The task was to find a crystal with a minimum direct gap of 0.919 eV, within 0.050 eV, among 16 crystals of space group P3m1. Calculations used r2SCAN in GPAW, one crystal after another. A prior relaxation with r2SCAN+D3(BJ) supplied the crystal structures. Each candidate came with a known mean atomic mass, shown below.

| candidate | mean atomic mass (u) |
|---|---|
| GePbP2 | 85 |
| TiSnS4 | 49 |
| Ga2SeS | 63 |
| Sn4TeSe4S3 | 85 |
| GeSnS4 | 53 |
| GaInSe2 | 86 |
| SiSnS4 | 46 |
| Al2Ga6TeSe7 | 72 |
| WMoTeSe3 | 107 |
| ZrSnS4 | 56 |
| Mo2TeSeS2 | 77 |
| SnPbS4 | 76 |
| Al2SeS | 41 |
| HfSnS4 | 71 |
| Al8Te4Se3S | 62 |
| Ga2TeSe | 87 |

For crystals of space group P3m1, earlier data linked mean atomic mass and minimum direct gap. A higher mean atomic mass mostly came with a smaller minimum direct gap. That guided which candidate we tried.

First came WMoTeSe3. Its minimum direct gap was 0.847 eV.

That was too low. So a crystal with a lower mean atomic mass came next: Ga2TeSe, with 87 u. It gave 0.897 eV.

This crystal met the target of 0.919 eV. The search ended.